This entry records a search for the biaxial strain in the (001) plane at which Si5GeN8 (Pm) has a volume per atom of 11.656 Å³, to within 0.040 Å³. All runs use GFN1-xTB in tblite 0.8.0. The accessible settings are limited to 0, +1.5, +3 and +4.5 %, and the answer is therefore confined to these values.

The series began at 0 %, with a result of 11.564 Å³.

Since the value so far is too low and stretching a crystal usually gives it more volume, the search continued with +1.5 %. This run gave 11.763 Å³. No available setting gives a result within the tolerance. The two settings on either side of the target of 11.656 Å³ are 0 % and +1.5 %, and the closer of them is 0 %, which gave 11.564 Å³. Linear interpolation between their results indicates a setting of about +0.7 %.